The aim here is to find the share of Se replaced by S that gives Ga2CuPSe2 (I-4m2) a lattice parameter a of 3.8435 Å, within 0.0060 Å. All runs use PET-OMAD-S, in UPET 0.3.1. Runs are available only at 0, 25, 50, 75 and 100 %.

At 25 %, the first run gives 3.8618 Å. This is above the target. A second run, at 50 %, is needed to find the direction. It gives 3.8325 Å. The search ends without a match. 25 % and 50 % are adjacent settings, and their results bracket 3.8435 Å. Neither is close enough. 50 % comes closest, at 3.8325 Å. Between the two, a straight line crosses 3.8435 Å at about 41 %.